## Screening crystals that contain gallium for a chosen shear modulus

Which of these 13 crystals that contain gallium has a shear modulus of 26 GPa? We accept anything within 3 GPa and check candidates one by one with PET-OMAD-S calculations in UPET 0.3.1.

We start from what earlier calculations tell us about the formation energy of each candidate:

| candidate | structure | formation energy (eV/atom) |
|---|---|---|
| Sc4AlGa2InN8 | P2/m | -1.144 |
| YGaSn | P-62m | -0.595 |
| Al3Ga2BN6 | P3m1 | -0.994 |
| GaSn2N | P6_3/mmc | 0.255 |
| AlGa3SbP3 | Pmm2 | -0.311 |
| GaAuPdSb | P3m1 | -0.290 |
| GaIn2Sb2P | I-4m2 | -0.106 |
| AlGaIn4P6 | Cm | -0.281 |
| Sc3GaC | Pm-3m | -0.715 |
| Ti6GaSiB | P-6 | -0.583 |
| AlGa7As6N2 | R3 | -0.196 |
| YSc3GaInN6 | Cm | -1.299 |
| Ti4AlGaC2 | P-3m1 | -0.797 |

For crystals that contain gallium, earlier results suggest that a higher formation energy mostly goes with a lower shear modulus. That tells us which candidate to try. Starting with Al3Ga2BN6, the shear modulus is 74 GPa. The result exceeds the target. The next choice, AlGa3SbP3, has a higher formation energy of -0.311 eV/atom and gives 37 GPa. The linear estimate from the last two results is a formation energy of about -0.108 eV/atom. We take GaIn2Sb2P (-0.106 eV/atom), the closest one left, and get 25 GPa. This is the one, so we stop the search here.